Our task is to find the biaxial strain in the (001) plane that brings the density of Pt2SiGe (Pmma) to 13.200 g/cm³, within 0.040 g/cm³. Each trial is a calculation with r2SCAN, run in VASP 6.6.1. The available settings are limited to -2, -1, 0, +1 and +2 %. Other settings cannot be computed.

At 0 %, the starting point, the value comes out as 13.319 g/cm³.

Here the result is too high. Since stretching a crystal usually lowers its density, we can tell where to look rather than guess. The next run uses +1 %, and it yields 13.131 g/cm³.

The settings 0 % and +1 % are neighbours, and the target of 13.200 g/cm³ lies between their results. Neither result is within the tolerance, though. The closest is +1 %, with 13.131 g/cm³. A straight line between the two results reaches the target at about +0.6 %.